## Adjusting strain along [001] under uniaxial stress to reach a specified volume per atom in ZrO2 (P4_2/nmc)

The aim is to find the strain along [001] under uniaxial stress at which ZrO2 (P4_2/nmc) has a volume per atom of 11.421 Å³, within 0.030 Å³. Each run is a PET-OMat-S calculation in UPET. Calculations are limited to -3, -1.5, 0, +1.5 and +3 %.

A first calculation at 0 % yields 11.558 Å³. The current value is too high. Since stretching a crystal usually gives it more volume, the next run uses −3 %, which gives 11.287 Å³. From the last two runs, a linear estimate gives roughly −1.5 %. The closest setting that can be used is −1.5 %. It yields 11.421 Å³. This matches the target within tolerance. Three runs in total.